### Finding the pressure at which Ta2O5 (I4/mmm) reaches a chosen density

The aim here is to find the pressure at which the density of Ta2O5 (I4/mmm) reaches 6.01 g/cm³, within 0.02 g/cm³. This is done with calculations using PET-OMAD-S+D3(BJ) in UPET. Calculations can only be carried out at the following settings: 0, 2.5, 5 and 10 GPa.

At 0 GPa, the first calculation gives 5.61 g/cm³. The current result is too low. From physics it is known that pressure raises the density. Following this, the next run used 2.5 GPa and gave 5.71 g/cm³. A straight line through the last two runs reaches the target at about 10.0 GPa. The nearest setting available is 10 GPa, which gives 6.01 g/cm³. The result is within the tolerance, so the search is complete after three runs.